The task is to find, among 12 crystals that contain tantalum, one with a mean nearest-neighbour distance of 2.1526 Å within 0.0200 Å. Candidates are calculated one after another using r2SCAN+rVV10 in the unnamed plane-wave code.

For every candidate, the mean atomic mass is already known and is given in the following table.

\begin{tabular}{lr}
\hline
candidate & mean atomic mass (u) \\
\hline
Ta2CrRuN2 (P4mm) & 90.5 \\
Ta2Ni3 (P4/nmm) & 107.6 \\
TaCrO4 (I4\_1md) & 49.5 \\
LuTaO4 (Pc) & 70.0 \\
TaAlPb2O6 (Amm2) & 71.8 \\
TaSnSe4 (P-3m1) & 102.6 \\
Ta2PtP3F3 (Cm) & 78.5 \\
YTaPb2O6 (Amm2) & 78.0 \\
TaNbH2O6 (R-3) & 37.2 \\
TiTaCN (R3m) & 63.7 \\
YTaO4 (P2/c) & 55.6 \\
Ba2TaInO6 (Fm-3m) & 66.6 \\
\hline
\end{tabular}

Previous work on crystals that contain tantalum shows that a higher mean atomic mass mostly comes with a larger mean nearest-neighbour distance, which gives us a sensible order in which to try the candidates. For TaCrO4, the first candidate, the calculated mean nearest-neighbour distance is 1.9464 Å. The result is below the target, so we move to a crystal with a higher mean atomic mass. We choose TiTaCN (63.7 u), which gives 2.1576 Å. This is the crystal we were looking for, so the search stops here.